The question addressed here is at which pressure the density of TiWO5 (I4mm) reaches 4.24 g/cm³, within 0.04 g/cm³, and it is answered by PET-OMAD-S calculations in UPET. Calculations are available only at 0, 4, 8, 12 and 16 GPa, so the answer can be given only in terms of these settings.

The search begins at 4 GPa, where the calculation yields 4.39 g/cm³.

The present value is too high. Given that pressure raises the density, the appropriate step is towards 0 GPa, and the run at that setting returned 4.26 g/cm³.

Since this agrees with the target of 4.24 g/cm³ within the tolerance, no further runs are needed.